Sequential PBE calculations in the unnamed plane-wave code are used to identify, among 10 crystals of space group Pnma, a crystal with a density of states near the Fermi level of 0.509 states/eV per atom within 0.010 states/eV per atom.

Earlier calculations give the mean nearest-neighbour distance of each candidate:

```
candidate  mean nearest-neighbour distance (Å)
PtSi                                     2.438
FeB                                      1.964
CrAs                                     2.473
PdGe                                     2.517
NiGe                                     2.353
TiSi                                     2.487
IrSi                                     2.423
PtGe                                     2.511
HfSi                                     2.592
WP                                       2.474
```

The selection is guided by earlier results for crystals of space group Pnma: in these, the density of states near the Fermi level mostly falls as the mean nearest-neighbour distance rises. The first calculation, for TiSi, yields 0.311 states/eV per atom. The value falls short of the target. NiGe, whose mean nearest-neighbour distance is smaller at 2.353 Å, is calculated next. It gives 0.326 states/eV per atom. The result is too low. Next is a crystal with a smaller mean nearest-neighbour distance: FeB, with 1.964 Å. It gives 0.783 states/eV per atom. Over three runs, the search yields no match. A mean nearest-neighbour distance between 1.964 Å and 2.353 Å is indicated for the sought crystal by the data obtained and by the search rule. Among the untried candidates, none lies within these bounds. NiGe gives the closest result, 0.326 states/eV per atom.